## Zr2InC (P6_3/mmc): the biaxial strain in the (0001) plane required for a specified mean nearest-neighbour distance

We searched for the biaxial strain in the (0001) plane that brought the mean nearest-neighbour distance of Zr2InC (P6_3/mmc) to 2.499 Å, within 0.003 Å, using LDA calculations performed with SIESTA. The grid of settings comprised -3, -1.5, 0, +1.5 and +3 % only.

A first calculation was made at 0 % and gave 2.486 Å. The result was too low. It is known that stretching a crystal usually moves its atoms apart. The search therefore moved to +1.5 %, and this run gave 2.499 Å. This lay close enough to the target of 2.499 Å, and the search stopped after two runs.